The goal is to find the pressure that brings the mean nearest-neighbour distance of TaVO5 (I4mm) to 1.807 Å, with a tolerance of 0.002 Å. Each run is a PBE calculation in SIESTA. Keep in mind that runs exist for 0, 2, 4 and 6 GPa only.

The calculation at 4 GPa comes out at 1.796 Å. So far the value is too low. Since pressure usually brings the atoms closer together, the next run uses 2 GPa, which gives 1.804 Å. We are closer now, but still short of the target. Going further to 0 GPa gives 1.813 Å. The search ends without a match. The target of 1.807 Å lies between the results for 0 GPa and 2 GPa, which are neighbours among the available settings, and both miss the tolerance. Of the two, 2 GPa comes closest with 1.804 Å. Drawing a straight line between them puts the target at about 1.3 GPa.